# How the pressure must be set to reach the wanted mean nearest-neighbour distance in FeSi (P2_13)

Find the pressure that brings the mean nearest-neighbour distance of FeSi (P2_13) to 2.2348 Å within 0.0009 Å. Calculations use LDA in SIESTA. Calculations can only be run at the following settings: 0, 2, 4, 6 and 8 GPa.

Run 1 at 8 GPa: 2.2273 Å.
The value so far is too low. Since pressure usually brings the atoms closer together, the next setting to try is 4 GPa, which gives 2.2353 Å.
This falls within the tolerance, which ends the search.
Exactly 2.2348 Å corresponds, by interpolation, to about 4.25 GPa.